# Search among films that contain molybdenum for a target surface energy

The search covers 10 films that contain molybdenum. Surface energy is calculated successively with r2SCAN in VASP 6.6.1 until a value within 0.080 J/m² of 1.994 J/m² is found.

The table lists the mean nearest-neighbour distance of every candidate, taken from earlier calculations.

| candidate | crystal structure | film | mean nearest-neighbour distance (Å) |
|---|---|---|---|
| WMo2(010) | Fmmm | 4.4 Å | 2.5737 |
| W3Mo4(110) | C2/m | 12.9 Å | 2.6449 |
| TiMoN(110) | I4_1md | 7.4 Å | 1.9879 |
| MoSiGe(010) | Fdd2 | 11.0 Å | 2.4969 |
| W6Mo(110) | C2/m | 8.7 Å | 2.6274 |
| WMoSi3Ge(010) | Amm2 | 9.1 Å | 2.5319 |
| W2MoSi6(001) | C222 | 6.6 Å | 2.5123 |
| LiMoC2(11-20) | R-3m | 4.6 Å | 2.0400 |
| TaWMo(100) | Fmm2 | 7.9 Å | 2.6165 |
| TiMoSi2(100) | Pmn2_1 | 3.9 Å | 2.4954 |

Among films that contain molybdenum, a larger mean nearest-neighbour distance has mostly gone with a higher surface energy in earlier results, and the search uses this.

Candidate 1: LiMoC2(11-20), result 1.666 J/m².

The result falls short of the target. The next choice, TiMoSi2(100), has a larger mean nearest-neighbour distance of 2.4954 Å and gives 2.047 J/m².

The crystal sought has been found, after two runs.